## Screening of crystals with the zinc-blende structure for a chosen minimum direct gap

We seek, among 12 crystals with the zinc-blende structure, a crystal whose minimum direct gap equals 8.9 eV to within 0.1 eV. Each candidate is computed in turn with PBEsol in FLEUR MaX-R8.1. The structures used here come from relaxations with LDA. For every candidate, mean atomic mass is known in advance:

```
candidate  mean atomic mass (u)
AlN                        20.5
BSb                        66.3
BP                         20.9
ZnSe                       72.2
ZnO                        40.7
ZnTe                       96.5
BN                         12.4
BAs                        42.9
SiGe                       50.4
SnC                        65.4
AlAs                       51.0
ZnS                        48.7
```

Among crystals with the zinc-blende structure, a higher mean atomic mass has mostly gone with a smaller minimum direct gap in earlier results. The choice of candidates follows this trend.

For ZnSe, the first candidate, the calculated minimum direct gap is 1.4 eV. Since the value is too low, BN is tried next, having a lower mean atomic mass of 12.4 u. It yields 8.9 eV. With this, the crystal sought is found after two runs.